Using UPET 0.3.1 with PET-MAD-S 1.6+D3(BJ), runs at several values of the biaxial strain in the (0001) plane are made until the density of SiC (P3m1) is within 0.01 g/cm³ of 3.17 g/cm³. Runs are available only at the following settings: -1.5, 0, +1.5 and +3 %.

The search starts at 0 %, which gives 3.25 g/cm³.

Going to +3 % is the natural next step, because the value is too high and stretching a crystal usually lowers its density. The run at +3 % gives 3.08 g/cm³.

The last two runs, joined by a straight line, give an estimate of about +1.4 %. The next run therefore goes to +1.5 %, the nearest available setting, giving 3.16 g/cm³.

This meets the target: +1.5 %, with 3.16 g/cm³.